**Finding the share of S replaced by Se that gives NaLiS2 (P3m1) the wanted volume per atom**

For NaLiS2 (P3m1) I looked for the share of S replaced by Se that gives a volume per atom of 20.51 Å³, accepting a deviation of up to 0.20 Å³. The calculations were done with PET-OMat-S in UPET. My runs are limited to 0, 25, 50, 75 and 100 %.

Starting point: 0 %, with a result of 19.71 Å³. I began at one end of the available settings. The value was too low, so the only settings left to try were on one side, and I continued with 50 %. It gave 21.36 Å³.

The straight line through the last two results meets the target at about 24 %. At 25 %, the closest setting, the result is 20.48 Å³. That is within tolerance, so I stopped there.